At which pressure does GaSb (zinc blende) have an elastic constant C12 of 36.88 GPa, within 0.90 GPa? We answer this question with PBEsol calculations in Quantum ESPRESSO. Only the settings 0, 1, 2, 3 and 4 GPa are open to us for calculations.

The search starts at 4 GPa, where the result is 55.43 GPa. I start at one end of the range, and the result is too high. This leaves settings on one side only. With 2 GPa, the value becomes 46.61 GPa.

The last two runs suggest, by a straight line, that the target lies at about −0.2 GPa. We therefore run at 0 GPa, the closest available choice, and get 37.41 GPa. Since the value is within the tolerance, the search ends.